This search covers 13 crystals that contain niobium. The target mean nearest-neighbour distance is 2.162 Å, within 0.030 Å. Candidates are calculated one after the other with PET-OMat-S in UPET 0.3.1. Each candidate's mean atomic mass is already available:

\begin{tabular}{lrr}
\hline
candidate & structure & mean atomic mass (u) \\
\hline
Ta3Nb3C2N4 & Pmm2 & 75.13 \\
TiTa2NbO8 & Cmm2 & 52.56 \\
Nb6AlIn & Pm-3 & 87.40 \\
NbVCN & Pmm2 & 42.47 \\
Ta3NbN4O4 & P1 & 62.98 \\
NbMnBi2 & P-3m1 & 141.45 \\
Sr2NbInS6 & Pmm2 & 57.53 \\
Nb3VC2 & P3m1 & 58.95 \\
TaNbS5 & I4mm & 62.02 \\
K2NbVO6 & P4/mmm & 31.80 \\
Sc2TiNbAg4 & Pmm2 & 82.77 \\
Hf2NbMoO8 & C222 & 56.15 \\
NbVC & P3m1 & 51.95 \\
\hline
\end{tabular}

Among crystals that contain niobium, a higher mean atomic mass mostly goes with a larger mean nearest-neighbour distance, according to earlier results. We use this to choose the next candidate.

TaNbS5 is calculated first. The mean nearest-neighbour distance is 2.337 Å. The last result is too high, so the search moves to a lower mean atomic mass. NbVCN (42.47 u) gives 2.160 Å. This is the crystal we were looking for. No further candidate is needed.